Selecting among films that contain antimony by electron affinity

Which of 9 films that contain antimony has an electron affinity of 3.7 eV, within 0.1 eV? The electron affinity is calculated with PBEsol in SIESTA 5.4.2, one candidate at a time. The crystal structures had been relaxed with PBE before these calculations.

Table: band gap for each candidate, taken from earlier calculations.

```json
[
  {"candidate": "Ga5Sb3As2(11-20)", "crystal structure": "R3m", "film": "8.5 Å", "band gap (eV)": 0.796},
  {"candidate": "AlGa2Sb3(11-20)", "crystal structure": "P3m1", "film": "4.4 Å", "band gap (eV)": 1.178},
  {"candidate": "Ge2BiSbTe5(010)", "crystal structure": "Cm", "film": "12.3 Å", "band gap (eV)": 0.667},
  {"candidate": "Al6Sb2AsP3(100)", "crystal structure": "C2", "film": "6.1 Å", "band gap (eV)": 0.349},
  {"candidate": "Ga4InSb5(11-20)", "crystal structure": "R3m", "film": "4.5 Å", "band gap (eV)": 1.059},
  {"candidate": "Al2Ga3SbN6(100)", "crystal structure": "–", "film": "10 Å, Sb at the surface", "band gap (eV)": 2.204},
  {"candidate": "LaSbTe(100)", "crystal structure": "P4/nmm", "film": "8.8 Å", "band gap (eV)": 0.180},
  {"candidate": "KSbO3(11-20)", "crystal structure": "R-3", "film": "8.2 Å", "band gap (eV)": 2.092},
  {"candidate": "In3SbAs2(100)", "crystal structure": "Imm2", "film": "8.9 Å", "band gap (eV)": 0.827}
]
```

Guide for the search: in earlier results for films that contain antimony, a larger band gap mostly came with a smaller electron affinity.

1. For the first candidate, In3SbAs2(100), the result is 4.0 eV.
2. This is too high, so the next candidate has a larger band gap: AlGa2Sb3(11-20), at 1.178 eV. It gives 3.7 eV.

AlGa2Sb3(11-20) meets the target with 3.7 eV.